Question: at which biaxial strain in the (001) plane does the maximum atomic spin moment of Fe2Ni (I4/mmm) reach 2.50 μB, within 0.01 μB? We answer it with calculations using PBE in VASP 6.6.1. The available settings are -2, -1, 0, +1 and +2 %. There are no runs at any other setting.

We start at 0 %. That gives 2.54 μB. Too high, and one run alone gives no direction. At +2 % the result is 2.60 μB. A straight line through the last two runs reaches the target at about -1.3 %. The nearest available setting is -1 %, which gives 2.50 μB. -1 % gives 2.50 μB, which meets the target of 2.50 μB. That took three runs.